Candidates are drawn from 11 crystals that contain gallium, and for each in turn the formation energy is calculated with PBE in VASP. The aim is a value of −0.27 eV/atom, within 0.02 eV/atom. The table below lists the volume per atom for each candidate, taken from earlier calculations.

```
candidate     structure  volume per atom (Å³)
AlGa               R-3m                  17.5
Ga3InBi3P           R3m                  31.5
Al2Ga3Sb2As3      I-4m2                  26.2
Al3Ga3As2P4        Pmm2                  21.7
GaInFe2O6         P-3m1                  11.4
AlGaInP3             Cm                  22.5
PrGaCo6Si5         P6mm                  13.0
YGa6Co4Ni2         Immm                  13.7
GaIn4Sb5             Cm                  35.2
Al2GaInSe6        P-3m1                  25.1
Ga3InSb4             Pm                  31.6
```

Within crystals that contain gallium, earlier work shows that a higher formation energy is mostly found together with a larger volume per atom, and candidates are chosen accordingly.

GaInFe2O6 is taken first. Its formation energy is −1.36 eV/atom. With the result below the target, GaIn4Sb5 follows, having a volume per atom of 35.2 Å³, which is larger. Its result is −0.13 eV/atom. A straight line through the last two results puts the target at a volume per atom of about 32.5 Å³. Of the candidates left, Ga3InSb4 comes nearest (31.6 Å³), and it gives −0.13 eV/atom. The result exceeds the target. The next candidate is therefore Al2Ga3Sb2As3, whose volume per atom is smaller at 26.2 Å³, and it yields −0.27 eV/atom. As the value meets the target of −0.27 eV/atom within the tolerance, the search ends with this crystal.